**Adjusting the biaxial strain in the (001) plane to obtain a given density of states near the Fermi level in CoGe (C2/m)**

The aim here is to find the biaxial strain in the (001) plane that gives CoGe (C2/m) a density of states near the Fermi level of 0.69 states/eV per atom within 0.01 states/eV per atom. All calculations were done with PBEsol in VASP 6.6.1. I took the geometries from a prior relaxation with PBE. Only 0, +1.5, +3 and +4.5 % can be used as settings.

Starting at +4.5 %, I obtain 0.78 states/eV per atom. First run: an extreme setting, and the value is too high. There is nothing further out in that direction, so the search moves the other way. +1.5 % gives 0.62 states/eV per atom. A linear estimate from the last two points gives about +2.8 %, so I chose the nearest available setting, +3 %. This yields 0.69 states/eV per atom. That is close enough to the target of 0.69 states/eV per atom, and no further runs were needed.